# The thickness of a film with (001) faces required for a prescribed surface energy in Ti2N (I4_1/amd)

At which thickness of a film with (001) faces does Ti2N (I4_1/amd) attain a surface energy of 2.165 J/m² within 0.003 J/m²? I address this question with PBEsol in Quantum ESPRESSO 7.5. The settings available to me were 4.4, 6.6, 8.8 and 11 Å, and I have no results in between.

A first calculation at 6.6 Å results in 2.150 J/m².

Since the result is too low and one run does not indicate the direction, I add a run at 11 Å, which gives 2.166 J/m². This matches the target of 2.165 J/m² within the tolerance, so I stopped the search after two runs.